# Searching among crystals of space group I4/mmm for a given longitudinal speed of sound

Calculations with MACE-MPA-0 in MACE 0.3.16 are used to find which of 12 crystals of space group I4/mmm has a longitudinal speed of sound of 6.1 km/s, within 0.2 km/s. They are made for one candidate at a time. We begin from the volume per atom of the candidates, available from earlier calculations and listed below.

| candidate | volume per atom (Å³) |
|---|---|
| K5Sr2Bi3 | 44.77 |
| Ta3Nb3Co4Cu2 | 14.48 |
| Ti2AlCu | 15.37 |
| V7Co | 12.96 |
| K2La2Si3O10 | 11.95 |
| K5Sr2Sb3 | 41.86 |
| Sr4Bi2O | 32.02 |
| Ti2Nb2C3N | 10.64 |
| K5Sr2As3 | 35.85 |
| AlPd8 | 15.20 |
| Zr2CrN3 | 11.36 |
| HfAl3 | 16.92 |

Earlier results for crystals of space group I4/mmm show that those with a larger volume per atom mostly have a lower longitudinal speed of sound. This guides the choice of the next candidate. The search starts with K5Sr2Bi3. Its longitudinal speed of sound is 2.6 km/s. The value falls short, so we pick HfAl3, whose volume per atom is smaller at 16.92 Å³. It yields 6.1 km/s. This crystal is therefore the one we were looking for.